To find which of 10 films with (10-10) faces reaches an ionisation energy of 6.138 eV within 0.080 eV, the candidates are calculated one by one with HSE06 in VASP. All calculations start from structures relaxed earlier with r2SCAN. Listed in the following table is the band gap of each candidate, as obtained in earlier calculations.

| candidate | crystal structure | film | band gap (eV) |
|---|---|---|---|
| InN(10-10) | wurtzite | 9.2 Å | 1.00 |
| AlInCu2O4(10-10) | P-3m1 | 13.3 Å | 1.65 |
| BN(10-10) | wurtzite | 8.8 Å | 5.17 |
| SiC(10-10) | wurtzite | 10.7 Å, H-capped | 3.72 |
| Al5GaN6(10-10) | P31m | 9.4 Å | 4.10 |
| ZnHgS2(10-10) | P6_3mc | 10.2 Å | 1.66 |
| KSnAs(10-10) | P6_3mc | 3.6 Å | 1.14 |
| Cs2ScCoBr6(10-10) | P-3m1 | 13.1 Å | 2.12 |
| InSb(10-10) | wurtzite | 8.0 Å | 1.27 |
| CdS(10-10) | wurtzite | 10.7 Å | 2.46 |

Among films with (10-10) faces, a larger band gap has mostly gone with a higher ionisation energy in earlier results, and the choice of candidates follows this.

First, KSnAs(10-10) is calculated, giving an ionisation energy of 4.580 eV.

Next comes SiC(10-10), chosen for its larger band gap of 3.72 eV because the last result was too low, and it yields 5.562 eV.

Too low a result points to a larger band gap, and Al5GaN6(10-10), at 4.10 eV, is calculated next, yielding 6.625 eV.

Taken together, the three runs narrow the expected band gap of the wanted crystal to the range between 3.72 eV and 4.10 eV, with 6.138 eV as the aim. None of the candidates not yet tried lies in that range, so the search stops here. The closest value obtained was 6.625 eV, for Al5GaN6(10-10).